# Selecting from crystals that contain aluminium by band gap

The search covers 12 crystals that contain aluminium and seeks a band gap of 4.60 eV, within 0.08 eV, using LDA in SIESTA for one candidate after another. The geometries rest on a prior relaxation with PBEsol, a different method from the one used for the values. The following table lists the mean atomic mass of each candidate, which is already known.

\begin{tabular}{lrr}
\hline
candidate & structure & mean atomic mass (u) \\
\hline
Al2CuRu & P4/mmm & 55 \\
AlIn2As3 & Cmc2\_1 & 80 \\
AlIn3Cu4O8 & P2/m & 47 \\
Al5InN6 & P3m1 & 28 \\
AlCoRu & half-Heusler & 62 \\
AlGaInN3 & Cm & 42 \\
AlGaHgO4 & R3m & 52 \\
Al8CoNiPt2Ru4 & I4/mmm & 70 \\
Zr4MnAl7 & Amm2 & 51 \\
Sc3Al4GaO12 & R3 & 25 \\
Al7Pt & Pmmm & 48 \\
Al2GaInN4 & Cm & 37 \\
\hline
\end{tabular}

Among crystals that contain aluminium, a higher mean atomic mass mostly goes with a smaller band gap, according to earlier results. The search uses this to choose candidates.

1. Al2GaInN4 comes first and gives 2.04 eV.
2. Too low. A candidate with a lower mean atomic mass follows, namely Sc3Al4GaO12 at 25 u, and yields 4.56 eV.

The search ends here, after two runs, with this crystal as the answer.